# Setting the static permittivity of MgS (rock salt) through the choice of biaxial strain in the (001) plane

Calculations with LDA in VASP 6.6.1 determine at which biaxial strain in the (001) plane the static permittivity of MgS (rock salt) reaches 14.94 within 0.10. The accessible settings are limited to -2, -1, 0, +1 and +2 %.

A first run at +2 % gives 16.32. The first run used an extreme setting and gave a value above the target, so only settings on one side remain. The next is +1 %, which gives 14.94. The result matches the target of 14.94 within tolerance, and no further runs are needed.